### Search over biaxial strain in the (0001) plane for a chosen volume per atom of ScSbTeSe2 (R3m)

The task is to find the biaxial strain in the (0001) plane at which ScSbTeSe2 (R3m) has a volume per atom of 26.907 Å³, to within 0.040 Å³. I use PBE+D3(BJ) in VASP for the runs. The available settings are -0.8, 0, +0.8 and +1.6 %. I cannot run the calculation at any other value.

I start at 0 %, which gives 26.344 Å³.
So far the result has been too low. Stretching a crystal usually gives it more volume, which is why I chose +0.8 % for the next run. The result was 26.620 Å³.
A linear estimate from the last two runs puts the target near +1.63 %, so I run at +1.6 %, the closest setting available. It gives 26.895 Å³.
With that, the target is met and no further runs are needed.